**Matching a wanted substitution energy within a set of point defects in crystals that contain nitrogen**

To find a crystal with a substitution energy of 3.723 eV, within 0.200 eV, among 10 point defects in crystals that contain nitrogen, we calculate the substitution energy of the candidates one by one, with PBEsol in Quantum ESPRESSO 7.5. Before choosing, we list the change in volume per atom of each candidate, which earlier calculations have already provided.

| candidate | crystal structure | defect | change in volume (%) |
|---|---|---|---|
| GaN | wurtzite | Cd-doped, cell of 36 atoms | 1.97 |
| YSc2AlN4 | Cm | O-doped, cell of 32 atoms | -0.74 |
| TiN | rock salt | Al-doped, cell of 32 atoms | -0.53 |
| AlN | rock salt | Si-doped, cell of 54 atoms | 0.61 |
| InAlN2 | P3m1 | Pb-doped, cell of 36 atoms | 1.27 |
| Sc3In2N5 | C2/m | Zn-doped, cell of 30 atoms | -1.23 |
| AlGaIn2N4 | I-4 | Si-doped, cell of 32 atoms | -0.74 |
| Sc2AlIn2N5 | R3m | Cd-doped, cell of 40 atoms | 2.05 |
| Si3N4 | P6_3/m | C-doped, cell of 28 atoms | 1.44 |
| CaGaN | P4/nmm | C-doped, cell of 24 atoms | 1.38 |

We are guided by earlier results for point defects in crystals that contain nitrogen, in which those with a larger change in volume per atom mostly show a higher substitution energy. We start with C-doped CaGaN, which gives 3.463 eV. We are below the target, so we move to a larger change in volume per atom and take C-doped Si3N4 (1.44 %). The result is 3.868 eV. With this crystal the target of 3.723 eV is met, and the search ends after two runs.